Searching among crystals that contain tantalum for a given formation energy

The task: find which of 13 crystals that contain tantalum reaches a formation energy of -0.857 eV/atom, within 0.090 eV/atom, calculating one candidate at a time with PBEsol in Quantum ESPRESSO.

The table lists the known mean atomic mass of every candidate.

| candidate | mean atomic mass (u) |
|---|---|
| Ta2Zn2O7 (Fd-3m) | 55.0 |
| HfTa3C4 (P-43m) | 96.2 |
| Ta2N (P-31m) | 125.3 |
| Ta2Ni (I4/mcm) | 140.2 |
| NaLiTa2O6 (R32) | 48.8 |
| Ta2Nb2CN2 (Pmm2) | 84.0 |
| Hf3Ta2 (P3m1) | 179.5 |
| TaS (NiAs type) | 106.5 |
| Ta2PbBi2O9 (I4/mmm) | 80.8 |
| Ta3Al3As8 (P-6) | 87.4 |
| TaNb2N3 (Cm) | 68.1 |
| Sc3Ta3AlGaN2 (Amm2) | 80.2 |
| TaW2N3 (P-6m2) | 98.4 |

In earlier results for crystals that contain tantalum, mean atomic mass and formation energy mostly rise together, a higher mean atomic mass coming with a higher formation energy. The next candidate is chosen accordingly. Calculated first, TaNb2N3 gives -1.370 eV/atom. That is too low, so a crystal with a higher mean atomic mass comes next: Ta3Al3As8, with 87.4 u. It gives 0.098 eV/atom. By a straight line through the last two points, the target lies at a mean atomic mass near 74.8 u. The closest candidate left, Sc3Ta3AlGaN2 at 80.2 u, yields -0.900 eV/atom. This crystal is the one looked for, found after three runs.